This section determines the share of W replaced by Al that brings the formation energy of WMo (P2/m) to -0.0724 eV/atom, to within 0.0010 eV/atom, using SevenNet-0 as implemented in SevenNet 0.13.0. Calculations are available only at the settings 0, 33.3, 66.7 and 100 %.

A first calculation at 100 % gives a value of -0.2150 eV/atom. The result of the first run, made at an end of the range, is too low. Only settings on one side are left, and 33.3 % comes next, giving -0.0729 eV/atom. Since this value is within the tolerance of the target value, no further runs are needed.